At which share of Li replaced by Na does the maximum zone-centre vibration frequency of Li2Te (antifluorite) reach 200.4 cm⁻¹, within 10.0 cm⁻¹? Calculations with PBEsol in Quantum ESPRESSO 7.5 answer this. The accessible settings are limited to 0, 25, 62.5, 75 and 100 %.

The search begins at 0 %, giving 399.7 cm⁻¹. With the first run at an extreme setting giving too high a value, the search can continue on one side only. It continues with 62.5 %, which gives 274.8 cm⁻¹. A linear estimate from the last two runs puts the target near 100 %. The closest setting available is 100 %, which gives 200.4 cm⁻¹. The target 200.4 cm⁻¹ is met within the tolerance, which ends the search after three runs.